Choice of pressure for a target band gap of Cu2ZnSnS4 (I-4)

The aim is to find the pressure at which the band gap of Cu2ZnSnS4 (I-4) reaches 0.582 eV, within 0.020 eV. Calculations with MS2 in VASP are used. The calculations use structures relaxed with HSE06. Calculations are available only at 0, 4, 8 and 16 GPa.

A first run at 0 GPa gives 0.450 eV. With the value of the first run too low at the extreme setting, the search can proceed in one direction only. It continues with 8 GPa, giving 0.712 eV. A linear estimate from the last two runs gives about 4.0 GPa. The closest setting available is 4 GPa, which yields 0.589 eV. This satisfies the target within tolerance, and the search ends.